The objective was a band gap of 1.779 eV, within 0.060 eV, from one of 11 crystals that contain zinc. Candidates were calculated one after another in Quantum ESPRESSO 7.5 with PBE+U. All calculations used structures previously relaxed at the PBEsol level. The table below gives the known mean atomic mass for every candidate.

| candidate | mean atomic mass (u) |
|---|---|
| Zn2SeS (P-4m2) | 60.45 |
| ZnSe (zinc blende) | 72.18 |
| InGaZnO4 (R3m) | 44.85 |
| ScZn3InO6 (R3m) | 41.08 |
| ZnCdO2 (P-4m2) | 52.45 |
| Zn2Cd2SeS3 (P3m1) | 66.34 |
| Zn4SeS3 (P-43m) | 54.58 |
| Zn2GeO3 (Imm2) | 41.90 |
| MgZnAl4O8 (F-43m) | 23.26 |
| Mg4ZnCdO6 (P-3m1) | 30.92 |
| MgZn2CdO4 (I-42m) | 41.43 |

The candidates were ordered using a trend found in earlier results for crystals that contain zinc: those with a higher mean atomic mass mostly had a smaller band gap.

The initial candidate, Zn4SeS3, yielded a band gap of 2.031 eV.

The value was above the target. Zn2SeS followed, with a higher mean atomic mass of 60.45 u, and yielded 1.760 eV.

The requirement was met, and no further crystals were examined.